## Screening crystals of space group R-3m by maximum zone-centre phonon frequency without LO shift

Using MACE-MPA-0+D3(BJ) in MACE, we calculate the maximum zone-centre phonon frequency without LO shift of 11 crystals of space group R-3m one at a time until one reaches 183.0 cm⁻¹, within 20.0 cm⁻¹. Previous calculations supply the mean nearest-neighbour distance for all candidates, which the table shows.

```
candidate    mean nearest-neighbour distance (Å)
Hf5SiN8                                    2.023
Sc3In2N5                                   2.259
Zr5SiN8                                    2.033
Zr4BiSb3O14                                2.160
As2Te2Se                                   2.803
MgGeN2                                     2.091
Zr3HfO8                                    2.202
La2GeBr2                                   3.065
Y2AlIn2N5                                  2.295
Cs2ZnS2O6                                  1.897
Cu3AgO2                                    1.889
```

Among crystals of space group R-3m, a larger mean nearest-neighbour distance mostly goes with a lower maximum zone-centre phonon frequency without LO shift, according to earlier results. This guides our next pick. First we calculate Zr3HfO8, which gives a maximum zone-centre phonon frequency without LO shift of 659.6 cm⁻¹. That is too high, so we turn to a crystal with a larger mean nearest-neighbour distance: La2GeBr2, with 3.065 Å. It gives 183.5 cm⁻¹. With this crystal the search is complete after two runs, since it is the one we are looking for.